At what biaxial strain in the (0001) plane does the density of Ga3InTe4 (P3m1) reach 5.405 g/cm³, within 0.020 g/cm³? Calculations with PBE+D3(BJ) in VASP were used to find out. Calculations are available only at the following settings: -2, -1, 0, +1 and +2 %.

The first run, at 0 %, gives 5.548 g/cm³. The value so far is too high. Since stretching a crystal usually lowers its density, the next setting to try is +1 %, which gives 5.471 g/cm³. A straight-line estimate through the last two runs lands at about +1.9 %. Since +2 % is the nearest available setting, that was run next, giving 5.397 g/cm³. This is within the tolerance of the target, so the search stops here after three runs.